### Screening crystals of space group Cccm that contain oxygen by lattice parameter a

Find one of 10 crystals of space group Cccm that contain oxygen whose lattice parameter a is 9.350 Å, within 0.040 Å. You compute the candidates one after another using PBE+U in VASP. You start from the known mean atomic masses of the candidates, listed below.

```
candidate  mean atomic mass (u)
RbNaMnO2                     39
CsNiAgO2                     66
RbLiNiO2                     37
CsNaMnO2                     49
RbNiAgO2                     57
KNaMnO2                      30
KNiAgO2                      48
RbK3Ni2O4                    38
NaMnAgO2                     44
CaFeCO4                      25
```

For crystals of space group Cccm that contain oxygen, previous calculations show that mean atomic mass and lattice parameter a mostly rise together. A higher mean atomic mass thus points to a larger lattice parameter a, and we choose accordingly.

CsNaMnO2 comes first, with a lattice parameter a of 9.920 Å. The value is too high. Next is KNaMnO2, whose mean atomic mass of 30 u is lower, and the result is 9.458 Å. From a linear estimate, the target sits at a mean atomic mass of about 26 u. CaFeCO4, with 25 u, is the nearest candidate left and gives 8.907 Å. After three runs, the search stops. The results and the search rule put the mean atomic mass of the wanted crystal between 25 u and 30 u. No untried candidate falls in this window, so the search returns no crystal. Of all results, KNaMnO2 comes closest, with 9.458 Å.